Let us find, among 12 crystals that contain aluminium, one whose formation energy is −0.52 eV/atom within 0.08 eV/atom. We calculate the candidates one by one with PBE in SIESTA 5.4.2.

Earlier calculations give the volume per atom for each candidate, as listed here.

```
candidate     structure  volume per atom (Å³)
AlIn5SbAs3N2         P1                24.633
Zr3HfAl2C2         P3m1                17.306
Al3AsPN            P3m1                18.226
Al2CuRu          P4/mmm                13.502
LuMgAlO4           I4mm                11.211
ZrHf3Al12          Amm2                17.253
AlCdAuO4            R3m                12.967
ScAl2GaN4         P-42m                11.962
Al2NiRu            P4mm                12.915
BaZrAl2O6        P4/mmm                10.820
LuAl6Cu6           Immm                14.540
ScAlN2             Pmmn                10.101
```

Earlier results for crystals that contain aluminium show that those with a larger volume per atom mostly have a higher formation energy. We use this to guide the choice. Our first calculation is for ScAl2GaN4, and it gives a formation energy of −1.32 eV/atom. This is too low, so a crystal with a larger volume per atom is chosen next: LuAl6Cu6, with a volume per atom of 14.540 Å³. It gives −0.34 eV/atom. From the last two results, a straight line points to a volume per atom of about 14.066 Å³. Among those left, Al2CuRu is closest with 13.502 Å³. The calculation gives −0.53 eV/atom. So this crystal is the one we were looking for.